# A chosen effective hole mass sought among crystals that contain antimony

Among 14 crystals that contain antimony, one with an effective hole mass of 1.346 mₑ, within 0.060 mₑ, was to be found. Candidates were calculated one at a time with r2SCAN in VASP 6.6.1. All structures used here had first been relaxed with PBE.

For each candidate the minimum direct gap was known beforehand from earlier calculations, as shown in the following table.

| candidate | minimum direct gap (eV) |
|---|---|
| KNa2SbI6 (P4/m) | 0.6 |
| Li3SbO4 (Pmn2_1) | 3.3 |
| AuSbS2 (C2/c) | 1.7 |
| Al3SbAs2 (P3m1) | 1.0 |
| Nb2MnCoSb2 (R3m) | 0.4 |
| Al2GaSb2As (P3m1) | 0.5 |
| BiSbSe3 (C2) | 1.3 |
| Hg3WPb3Sb2O14 (P321) | 2.1 |
| Ti2AgSbO6 (R3) | 2.9 |
| Al2GaSb3 (Imm2) | 1.2 |
| Al3Sb2As (P3m1) | 0.7 |
| Al3SbAs2 (I-4m2) | 1.5 |
| AlGaSbAs (R3m) | 0.7 |
| Al5SbAs3P3 (Cm) | 1.3 |

In the search, use was made of earlier results for crystals that contain antimony, which show that a larger effective hole mass is mostly found together with a larger minimum direct gap.

A value of 0.247 mₑ was obtained for Al3SbAs2 (P3m1), the first candidate. Too low, so the search moved to a larger minimum direct gap, choosing Ti2AgSbO6 at 2.9 eV. It gave 1.538 mₑ. Too high a result was obtained, and the next candidate, AuSbS2, was picked for its smaller minimum direct gap of 1.7 eV. Its result is 1.311 mₑ. The target is met by AuSbS2, which gave 1.311 mₑ. The search took three runs.